The question is which share of In replaced by Al gives In4SbAsP2 (Pmm2) a mean nearest-neighbour distance of 2.434 Å, within 0.008 Å. It is answered by calculations with PET-MAD-S 1.6+D3(BJ), carried out in UPET. Calculations are available only at the following settings: 0, 25, 50, 75 and 100 %.

The first run, at 75 %, gives 2.449 Å.

That exceeds the target, but one point alone does not indicate which way to go. A second run at 50 % gives 2.480 Å.

Reversing direction, the next run is made at 100 %, and gives 2.429 Å.

The run at 100 % gives 2.429 Å, which lies within the tolerance. The search ends here, after three runs.

The table below lists every run described above, in the order in which it was carried out.

| share replaced (%) | mean nearest-neighbour distance (Å) |
|---|---|
| 75 | 2.449 |
| 50 | 2.480 |
| 100 | 2.429 |